We search 13 crystals of space group P6_3/mmc that contain arsenic for one with a maximum zone-centre phonon frequency without LO shift of 166 cm⁻¹, allowing 20 cm⁻¹ either way. Each candidate is calculated on its own, with PBEsol in VASP. The table below lists the bulk modulus for each candidate, taken from earlier calculations.

| candidate | bulk modulus (GPa) |
|---|---|
| Nb2BAs | 205.13 |
| KHgAs | 29.34 |
| CaAgAs | 61.12 |
| CeIrAs | 140.17 |
| Li2CuAs | 57.62 |
| BaAgAs | 52.42 |
| SrIrAs | 89.97 |
| Rb3As | 12.06 |
| CaInAs | 44.43 |
| Nb2AsC | 223.27 |
| KZnAs | 35.38 |
| K3As | 14.25 |
| SrAl2As2 | 59.31 |

For crystals of space group P6_3/mmc that contain arsenic, a higher bulk modulus mostly goes with a higher maximum zone-centre phonon frequency without LO shift, as earlier results show. That helps us decide which candidate to try. The first candidate is CeIrAs, which gives 241 cm⁻¹. That is too high, so next we try a crystal with a lower bulk modulus: SrIrAs, whose bulk modulus is 89.97 GPa. It gives 249 cm⁻¹. This time the rule of thumb did not work: the result for SrIrAs moved away from the target. Other things besides the bulk modulus matter, and the search goes on. Since the result is too high, the next candidate should have a lower bulk modulus. We take Li2CuAs (57.62 GPa) and get 429 cm⁻¹. The value for Li2CuAs went the wrong way, even though its bulk modulus suggested otherwise. So the bulk modulus is not all that counts, and we continue. To bring the value down, we go to a crystal with a lower bulk modulus: Rb3As, at 12.06 GPa. This gives 100 cm⁻¹. With a straight line through the last two results, the target should be at a bulk modulus of about 21.20 GPa. Nearest to that among the rest is K3As, at 14.25 GPa, which gives 140 cm⁻¹. The value is below the target. We move to a higher bulk modulus and pick KHgAs, with 29.34 GPa, which gives 159 cm⁻¹. That is the crystal we wanted. The search ends here.